# Finding the biaxial strain in the (001) plane that gives AlBN2 (P-4m2) the wanted volume per atom

Here we search for the biaxial strain in the (001) plane at which the volume per atom of AlBN2 (P-4m2) equals 7.63 Å³ to within 0.02 Å³, using PET-OMat-S+D3(BJ) in UPET. Calculations are only available at the following settings: -3.6, -2.4, -1.2 and 0 %.

At 0 %, the first run gives 8.06 Å³.

So far the result is too high. We know that stretching a crystal usually gives it more volume, and that points the search toward -1.2 %. The run with -1.2 % gave 7.92 Å³.

From a straight line through the two latest points, the target should lie near -3.7 %. At -3.6 %, the nearest available setting, we get 7.64 Å³.

This is close enough to the target of 7.63 Å³, and the search ends after three runs.